This record addresses the following question: at which pressure does the band gap of Ge2Sn2Se3S (Pm) reach 0.27 eV, within 0.01 eV? The answer is determined by calculations with rev-vdW-DF2 in VASP. The search is restricted to the computed settings, namely 0, 1, 2, 3 and 4 GPa.

The first run, at 0 GPa, gives 0.47 eV. The search began at the end of the range of settings. That result exceeded the target, which leaves settings in only one direction. Accordingly, 1 GPa followed, with a result of 0.39 eV. The direction was correct, but the target was not yet reached. At 2 GPa, the result is 0.34 eV. From the last two points, a linear estimate puts the target at roughly 3.4 GPa. The nearest setting is 3 GPa, where the result is 0.27 eV. As the result falls within the tolerance, the search is complete.